**On the strain along [100] under uniaxial stress needed for a given density in TaCo2Ru (P4/mmm)**

For TaCo2Ru (P4/mmm), the aim is a density of 13.26 g/cm³, within 0.01 g/cm³, and the strain along [100] under uniaxial stress needed for it is sought through calculations with PBEsol in VASP. Runs could be performed at -1.2, 0, +1.2 and +2.4 % and at no other settings.

The first run, at +2.4 %, gives 13.17 g/cm³. Here the value was too low, and stretching a crystal usually lowers its density. The next setting chosen on that basis was 0 %, giving 13.26 g/cm³. That result is within the tolerance, and no further runs were needed.